The target is a maximum zone-centre phonon frequency without LO shift of 871.49 cm⁻¹, within 30.00 cm⁻¹, among 11 crystals of three elements. The maximum zone-centre phonon frequency without LO shift is obtained for one candidate at a time from SevenNet-l3i5 calculations in SevenNet 0.13.0.

The mean nearest-neighbour distance of each candidate is known from earlier calculations and is listed below.

| candidate | structure | mean nearest-neighbour distance (Å) |
|---|---|---|
| Hf4TiC5 | R-3m | 2.286 |
| HfGeO4 | Cmmm | 1.956 |
| MgHf2O5 | Cmcm | 2.026 |
| ZnCuSe2 | Pmc2_1 | 2.411 |
| Li2WO4 | spinel | 1.922 |
| Zr4TiO10 | R-3m | 2.169 |
| CoNi3W8 | Pm-3m | 2.491 |
| NbAlO4 | P2_1 | 1.925 |
| NbFeSb | half-Heusler | 2.585 |
| ZnSiN2 | P3m1 | 1.791 |
| WMoC | I-4m2 | 2.100 |

Earlier results for crystals of three elements show that those with a larger mean nearest-neighbour distance mostly have a lower maximum zone-centre phonon frequency without LO shift. This guides the choice of candidates.

For MgHf2O5, the first candidate, the calculated maximum zone-centre phonon frequency without LO shift is 707.27 cm⁻¹. Since the value is too low, a candidate with a smaller mean nearest-neighbour distance follows, namely Li2WO4 with 1.922 Å. The calculation gives 878.64 cm⁻¹. This crystal is therefore the one sought, and the search ends.